This search looks for the shear strain between [001] and [100] at which Cd7Sn (P4/mmm) has a mean nearest-neighbour distance of 3.103 Å, within 0.002 Å. Each run uses r2SCAN in VASP. Runs are available only at 0, +1.5, +3 and +4.5 %.

At 0 %, the first run gives 3.123 Å. The starting setting was the most extreme one available. Its value exceeded the target. Settings on the far side do not exist, so the search moved the other way. With +1.5 %, the value is 3.114 Å. A linear estimate from the last two runs puts the target near +3.3 %. The closest setting is +3 %, which gives 3.103 Å. With 3.103 Å at +3 %, the search ends. It needed three runs.